This section locates, by LDA calculations in GPAW, the biaxial strain in the (0001) plane for which the strain normal to the plane of Ru9Re (P-6m2) equals 0.56 % within 0.05 %. Calculations are available only at -1, -0.5, +0.5 and +1 %.

A first run at +1 % returns -0.52 %. It is known that a crystal that is stretched in a plane usually gets thinner across it. As the result was too low, the search moved to +0.5 % and obtained -0.26 %. The linear estimate from the last two runs places the target near -1.08 %. We run at -1 %, the closest available setting, and obtain 0.53 %. With this, the search for 0.56 % is complete after three runs.